This search looks for the pressure that gives Mg3Zn2Cd3S8 (C2/m) a lattice parameter c of 6.46 Å, with a tolerance of 0.01 Å. All runs use PBE in VASP. The available settings are limited to 0, 1.5, 3, 4.5 and 6 GPa.

The run at 0 GPa comes first and gives 6.51 Å. So far the value was too high. The next setting, 1.5 GPa, lies on the side indicated by the fact that pressure usually shortens the lattice parameters. Its result was 6.46 Å. The target of 6.46 Å is met within the tolerance, and the search is complete.